The minimum direct gap of AlInCu2O4 (P-3m1) should reach 1.06 eV, within 0.02 eV. The thickness of a film with (10-10) faces needed for this is found by r2SCAN+rVV10 calculations in the unnamed code. Only the settings 5.4, 8.1, 10.8 and 13.5 Å are accessible to the calculations.

At 5.4 Å, the first run yields 1.53 eV. With the value of the first run too high at the extreme setting, the search can proceed in one direction only. It continues with 10.8 Å, giving 1.12 eV. The direction was right, the step too short. A run further on, at 13.5 Å, gives 1.05 eV. The result is within tolerance, which ends the search after three runs.